## Which of the elemental crystals meets the elastic constant C13 target

Goal: find which of 11 elemental crystals has an elastic constant C13 of 35.00 GPa, within 4.00 GPa. The elastic constant C13 is calculated for one candidate at a time with SevenNet-l3i5 in SevenNet 0.13.0.

The candidates, with mean nearest-neighbour distance as known from earlier calculations:

| candidate | structure | mean nearest-neighbour distance (Å) |
|---|---|---|
| Sc | hcp | 3.23 |
| Be | hcp | 2.23 |
| Na | I4/mmm | 3.63 |
| Y | hcp | 3.55 |
| Tc | hcp | 2.73 |
| Te | P3_121 | 2.88 |
| Ti | hcp | 2.87 |
| Pd | hcp | 2.79 |
| Cu | P6_3/mmc | 2.55 |
| Ca | I4/mmm | 3.79 |
| Al | hcp | 2.83 |

The choice follows earlier results for elemental crystals: those with a larger mean nearest-neighbour distance mostly have a lower elastic constant C13.

The search begins with Tc, whose elastic constant C13 is 243.95 GPa. That is too high, so the next candidate should have a larger mean nearest-neighbour distance: Na, with 3.63 Å, which gives 7.13 GPa. Following a straight line through the last two results, a mean nearest-neighbour distance of about 3.52 Å should fit. Y, with 3.55 Å, is the nearest remaining and gives 32.88 GPa. This is the crystal sought, and the search ends.